## Films that contain silicon screened for ionisation energy

The search looks among 8 films that contain silicon for one with an ionisation energy of 4.94 eV ± 0.10 eV. Candidates are calculated one by one with r2SCAN in VASP. All calculations used structures relaxed beforehand with PBEsol.

Values of band gap from earlier calculations are available for all candidates and are shown in the following table.

| candidate | crystal structure | film | band gap (eV) |
|---|---|---|---|
| Si2GeSn(11-20) | R3m | 8.2 Å, H-capped | 1.364 |
| Si2N2O(110) | Cmc2_1 | 9.4 Å | 4.217 |
| Si3Sn(100) | Pmma | 5.9 Å, H-capped | 1.466 |
| NaAlSi(100) | P4/nmm | 12.3 Å | 0.167 |
| SiGeO4(001) | P2_1/c | 9.4 Å | 3.268 |
| HfSiO4(100) | P4/nbm | 7.5 Å | 4.535 |
| Y2Si3N4O3(100) | P-42_1m | 3.8 Å | 3.116 |
| SiGe2F(001) | – | 10 Å, H-capped, F at the surface | 0.945 |

Earlier results for films that contain silicon show that those with a larger band gap mostly have a higher ionisation energy. This guides the choice of candidates.

Candidate 1, Si2GeSn(11-20), yields 4.76 eV.

To bring the value up, Si3Sn(100) is chosen for its larger band gap of 1.466 eV. It yields 4.93 eV.

The search therefore ends: this is the crystal sought.